So, for LiTaO3 (C2/c), we're looking for the biaxial strain in the (100) plane where the volume per atom comes out at 12.23 Å³, within 0.02 Å³. Each run is a PBE calculation in VASP 6.6.1. Here the choice is fixed in advance: a run is possible at -3, -2, -1 and 0 % and at no other setting.

Starting with 0 %, the result is 12.40 Å³.

Here is the reasoning. The value is too high, and stretching a crystal usually gives it more volume. Following that, we pick -2 % and get 12.07 Å³.

Put a straight line through the last two results and it crosses the target around -1.0 %. The closest setting on offer is -1 %, which gives 12.23 Å³.

Close enough to 12.23 Å³, and the search ends after three runs.